### Target electron affinity for Bi2Te2Se (single layer): search over biaxial strain in its plane

This search targets an electron affinity of 4.876 eV, within 0.030 eV, for Bi2Te2Se (single layer), varying the biaxial strain in its plane. All runs use PBEsol in GPAW. Runs can be performed at -2, -1, 0, +1 and +2 %, and at no other setting.

Run 1 is made at 0 % and gives 4.575 eV. Being too low, and with the direction not yet known from one run, the result calls for a second run at -1 %. This gives 4.410 eV. A linear estimate based on the last two runs points to about +1.8 %, and the nearest available setting, +2 %, yields 4.886 eV. This lies within the tolerance of the target value, and the search ends here.

The table below lists all runs described above, in the order in which they were made.

| strain (%) | electron affinity (eV) |
|---|---|
| 0 | 4.575 |
| -1 | 4.410 |
| 2 | 4.886 |